Searching crystals of space group Pm for a target minimum optical phonon frequency

Which of 12 crystals of space group Pm has a minimum optical phonon frequency of 117 cm⁻¹, within 4 cm⁻¹? The minimum optical phonon frequency is calculated for one candidate at a time with PET-OMat-S in UPET 0.3.1.

Earlier calculations provide the bulk modulus of every candidate. The table shows them.

| candidate | bulk modulus (GPa) |
|---|---|
| In8Sb5As3 | 40 |
| Mg2ZnCdSe4 | 47 |
| YAlGa2N4 | 145 |
| Ni2IrMoSi4 | 175 |
| Ni5Pt2IrSi8 | 172 |
| RhRu3W2Mo2 | 260 |
| YScGa2N4 | 134 |
| Ti2Pt2Si3Ge | 129 |
| AlGaTl4Sb6 | 35 |
| Ti2TaNiSi4 | 154 |
| GaIn2TlSb4 | 37 |
| Y3Sc4GaN8 | 162 |

The candidates are crystals of space group Pm. In earlier results for such crystals, a higher bulk modulus mostly went with a higher minimum optical phonon frequency. This rule guides the search.

First comes GaIn2TlSb4, with a minimum optical phonon frequency of 25 cm⁻¹. This is below the target. A candidate with a higher bulk modulus is needed, and Ni2IrMoSi4 (175 GPa) is chosen. It gives 114 cm⁻¹. Its value meets the target of 117 cm⁻¹. This is the crystal that was looked for.